Finding the biaxial strain in the (0001) plane at which the density of GeSn2Se6 (P-31m) is 5.766 g/cm³, within 0.007 g/cm³, took several rev-vdW-DF2 calculations in Quantum ESPRESSO, which I describe below. Bear in mind that the calculations can be set up at -1.2, 0, +1.2 and +2.4 % and at no other settings.

To begin with I tried 0 %, which gave 5.699 g/cm³. The value so far was too low, and since stretching a crystal usually lowers its density, the next setting had to lie on the side that corrects this. I chose −1.2 %, which gave 5.765 g/cm³. Since this lies within the tolerance, the search was complete after two runs.